Target: a band gap of 5.65 eV ± 0.02 eV for ZnSiN2 (Pna2_1). Parameter varied: biaxial strain in the (001) plane. Method: PBE0@PBE, GPAW 26.7.0. No relaxation was performed at this stage. The structures had already been relaxed with r2SCAN. No setting other than -0.5, 0, +0.5 and +1 % can be used in the runs.

An initial run at 0 % returns 5.60 eV. This is too low. As the direction is not yet known, a second run is made at +1 %, giving 5.41 eV.

Since the last step increased the distance to the target, the search turns to the other side, at -0.5 %, where the result is 5.69 eV. The search ends without a match. Settings -0.5 % and 0 % are adjacent, and their results bracket the target of 5.65 eV, yet both fall outside the tolerance. The closest is -0.5 %, giving 5.69 eV. Linear interpolation between them places the target at about -0.28 %.